Adjusting the strain along [0001] under uniaxial stress to set the volume per atom of MgSnN2 (R3m)

The question here is at which strain along [0001] under uniaxial stress the volume per atom of MgSnN2 (R3m) reaches 15.054 Å³, within 0.010 Å³. We answer it with PBE calculations in SIESTA. We can run the calculation at 0, +1, +2 and +3 %, and at no other setting.

The search begins at 0 %, with a result of 14.856 Å³. The result so far is too low, and stretching a crystal usually gives it more volume. On that basis the search continues with +1 %, which returns 14.952 Å³. The last two points, joined by a straight line, suggest about +2.1 %. We take the nearest available setting, +2 %, which gives 15.051 Å³. With this result inside the tolerance, the search is complete. It took three runs in total.

For reference, every run is collected in the following table in the order it was carried out.

| strain (%) | volume per atom (Å³) |
|---|---|
| 0 | 14.856 |
| 1 | 14.952 |
| 2 | 15.051 |